Identification of a crystal with a given formation energy from among crystals with the rutile structure

Using RPA@r2SCAN in VASP 6.6.1, the formation energy is calculated for one candidate after another, in order to find which of 13 crystals with the rutile structure reaches -0.819 eV/atom within 0.100 eV/atom. All calculations use crystal structures that had previously been relaxed with r2SCAN. The following table gives the mean atomic mass of all candidates, as known beforehand.

| candidate | mean atomic mass (u) |
|---|---|
| IrO2 | 75 |
| TiO2 | 27 |
| CaF2 | 26 |
| RuO2 | 44 |
| CoGe2 | 68 |
| RuSe2 | 86 |
| TiSe2 | 69 |
| WO2 | 72 |
| IrS2 | 85 |
| RuS2 | 55 |
| VO2 | 28 |
| TiS2 | 37 |
| NbO2 | 42 |

Since earlier results for crystals with the rutile structure show that a higher mean atomic mass mostly accompanies a higher formation energy, this relation serves as a guide in choosing among the candidates. The first crystal calculated is TiSe2, with a result of -1.054 eV/atom. The value is too low. Taking WO2 next, whose mean atomic mass is 72 u and thus higher, gives -1.896 eV/atom. Against the rule of thumb, the result for WO2 lies further from the target. Evidently the mean atomic mass does not account for everything, and the search goes on. To raise the result, the search moves to a higher mean atomic mass: RuSe2, with 86 u, gives -0.163 eV/atom. A straight line through the last two results puts the target at a mean atomic mass of about 81 u. Of the crystals left, IrS2 comes nearest, with 85 u. It gives -0.271 eV/atom. As the value exceeds the target, the next candidate should have a lower mean atomic mass. This is IrO2, at 75 u, which gives -0.798 eV/atom. This lies within the tolerance, and the crystal is accordingly the one sought.